For BaAl2SnO6 (P4/mmm), the mean nearest-neighbour distance depends on the pressure. The aim is to find the setting that gives 2.0386 Å within a tolerance of 0.0020 Å, and BEEF-vdW calculations in VASP are used for this. Calculations can be carried out at the following settings only: 0, 4, 8 and 12 GPa.

A first run is made at 12 GPa, and a value of 1.9963 Å is obtained. The next setting is fixed by the observation that pressure usually brings the atoms closer together. As the present value is too low, the run is made at 8 GPa. It gives 2.0090 Å.

If the last two points are joined by a straight line, the target is met at roughly −1.3 GPa. At 0 GPa, the nearest setting that can be used, the result is 2.0394 Å. This value is accepted, as it lies within the tolerance of the target.